This memo reports a search for the biaxial strain in the (001) plane at which TiNb3Co8 (P-4m2) has a mean nearest-neighbour distance of 2.4759 Å, to within 0.0020 Å. All runs use MACE-MPA-0 in MACE. Runs are available only at -1.5, -1, -0.5 and 0 %.

Starting at 0 % yields 2.5079 Å.

Current result: too high. It is known that stretching a crystal usually moves its atoms apart. That points to −0.5 %, which gives 2.4993 Å.

From the last two points, a linear estimate places the target at about −1.86 %. The run at −1.5 %, the closest setting, returns 2.4759 Å.

Since this is within tolerance, the search ends after three runs.